### A target density among crystals that contain selenium

Target: a density of 2.927 g/cm³, within 0.200 g/cm³, among 15 crystals that contain selenium. Each candidate is calculated in turn using MACE-MPA-0+D3(BJ) in MACE 0.3.16.

Known values of mean atomic mass for all candidates are as follows.

```json
[
  {"candidate": "Ca3SiSe (Imma)", "mean atomic mass (u)": 45},
  {"candidate": "In6Te2Se3S (Cm)", "mean atomic mass (u)": 101},
  {"candidate": "NaHSeO4 (P2_1/c)", "mean atomic mass (u)": 24},
  {"candidate": "Al4TeSe2S (P31m)", "mean atomic mass (u)": 53},
  {"candidate": "Bi4TeSe2S3 (P2/m)", "mean atomic mass (u)": 122},
  {"candidate": "HgCdSe2 (Cm)", "mean atomic mass (u)": 118},
  {"candidate": "Bi4Te4SeS (C2/m)", "mean atomic mass (u)": 146},
  {"candidate": "Hf3TiSe7S (Cm)", "mean atomic mass (u)": 97},
  {"candidate": "Y2Bi2Te3Se3 (Cm)", "mean atomic mass (u)": 122},
  {"candidate": "GaInSeS (R3m)", "mean atomic mass (u)": 74},
  {"candidate": "BiSbTe2Se (C2/m)", "mean atomic mass (u)": 133},
  {"candidate": "HfSn2Se6 (C2/m)", "mean atomic mass (u)": 99},
  {"candidate": "Zn3Cd2Se2S3 (R3m)", "mean atomic mass (u)": 68},
  {"candidate": "MgSe (rock salt)", "mean atomic mass (u)": 52},
  {"candidate": "ZrHfSe2S2 (C2/m)", "mean atomic mass (u)": 82}
]
```

For crystals that contain selenium, earlier data link a higher mean atomic mass to a higher density in most cases, and this steers the selection.

A first calculation, for HfSn2Se6, gives 6.478 g/cm³.

That is too high. The next candidate has a lower mean atomic mass: NaHSeO4 (24 u), which gives 2.989 g/cm³.

Close enough to 2.927 g/cm³, so this crystal is the one looked for.